The density of 10 crystals that contain arsenic is to be calculated with PBEsol+D3(BJ) in SIESTA, one candidate at a time, until one meets 5.6 g/cm³ within 0.1 g/cm³. The candidates and their known mean atomic mass are listed below.

| candidate | mean atomic mass (u) |
|---|---|
| GaInAs2 (P3m1) | 83.60 |
| AlCdAsSe (R3m) | 73.32 |
| LiZnAs (half-Heusler) | 49.08 |
| GaAlAs2 (P-4m2) | 61.64 |
| KMgAs (P4/nmm) | 46.11 |
| Al5As2P3 (R3m) | 37.77 |
| Al4SbAs2P (Amm2) | 51.31 |
| Bi4AsIO4 (C2/m) | 110.17 |
| InAs (zinc blende) | 94.87 |
| Al2SbAs (R3m) | 62.66 |

Since earlier results for crystals that contain arsenic show a higher mean atomic mass mostly accompanying a higher density, the search among them relied on this tendency.

We begin with KMgAs, which gives 3.1 g/cm³. With the result too low, the search moves to AlCdAsSe, whose mean atomic mass of 73.32 u is higher, and obtains 4.9 g/cm³. From the last two results, a linear estimate suggests a mean atomic mass of about 83.90 u. Among the remaining crystals, GaInAs2 (83.60 u) lies nearest and gives 5.5 g/cm³. This is the crystal that was sought, and the search ends here.